# Pressure as a handle on the minimum direct gap of ScZnInO4 (R3m)

The goal is a minimum direct gap of 1.97 eV, within 0.01 eV, for ScZnInO4 (R3m). The setting to adjust is the pressure, and each run uses PBEsol in VASP 6.6.1. For this exercise, the available settings are limited to 0, 2, 4 and 8 GPa.

Starting at 0 GPa, the result is 1.79 eV.
Since the starting setting was an extreme one and its result came out too low, the search can only move in one direction. Trying 4 GPa gives 1.88 eV.
Drawing a straight line through the last two results gives an estimate of about 8.0 GPa. We run at 8 GPa, the nearest available setting, and get 1.97 eV.
The target of 1.97 eV is now met within the tolerance, and the search is complete.